Screening films with (100) faces for electron affinity

Exercise: which of 10 films with (100) faces has an electron affinity of 5.084 eV, within 0.100 eV? The electron affinity is calculated one candidate at a time with TPSS in VASP. These calculations start from structures relaxed with PBEsol. The band gap of each candidate is known from earlier calculations and is listed below.

```json
[
  {"candidate": "Mg2SiSnN4(100)", "crystal structure": "I-4", "film": "11.8 Å", "band gap (eV)": 0.21},
  {"candidate": "HgCdTe2(100)", "crystal structure": "Pmn2_1", "film": "6.9 Å", "band gap (eV)": 1.60},
  {"candidate": "HfO2(100)", "crystal structure": "–", "film": "7 Å, O at the surface", "band gap (eV)": 3.84},
  {"candidate": "Al2GaAs3(100)", "crystal structure": "I-4m2", "film": "4.0 Å", "band gap (eV)": 1.88},
  {"candidate": "ZrO2(100)", "crystal structure": "P4_2/nmc", "film": "8.9 Å", "band gap (eV)": 3.19},
  {"candidate": "Zr2SeO3(100)", "crystal structure": "–", "film": "10 Å, Se at the surface", "band gap (eV)": 0.78},
  {"candidate": "ZnCd2SeS2(100)", "crystal structure": "I-4m2", "film": "6.1 Å", "band gap (eV)": 1.76},
  {"candidate": "BaSrZr2O6(100)", "crystal structure": "I-42m", "film": "8.7 Å", "band gap (eV)": 3.75},
  {"candidate": "Zr2SO3(100)", "crystal structure": "–", "film": "10 Å, S at the surface", "band gap (eV)": 1.53},
  {"candidate": "Ga3In2As4P(100)", "crystal structure": "I-4m2", "film": "4.1 Å", "band gap (eV)": 1.32}
]
```

The choice is guided by a trend seen in earlier results for films with (100) faces: a larger band gap mostly comes with a smaller electron affinity. The first candidate is BaSrZr2O6(100). Its electron affinity comes out as 1.998 eV. The result falls short of the target. We therefore choose Zr2SeO3(100), whose band gap is smaller (0.78 eV), and obtain 4.985 eV. The condition is satisfied, and the search is complete after two runs.